Goal: a density of 5.405 g/cm³ for BeSe (NiAs type), within 0.020 g/cm³, by adjusting the pressure. All runs use PBEsol in GPAW. Runs are possible at 0, 2, 4, 6 and 8 GPa, and at no settings outside this list.

The first run, at 0 GPa, gives 5.035 g/cm³. So far the result has been too low. Pressure raises the density, which is why I chose 2 GPa for the next run. The result was 5.137 g/cm³. A straight line through the last two runs reaches the target at about 7.3 GPa. The nearest available setting is 8 GPa, which gives 5.413 g/cm³. The value is within the tolerance, which completes the search in three runs.

I collect all of the runs in the following table, in the order in which they were made.

```
pressure (GPa),density (g/cm³)
0,5.035
2,5.137
8,5.413
```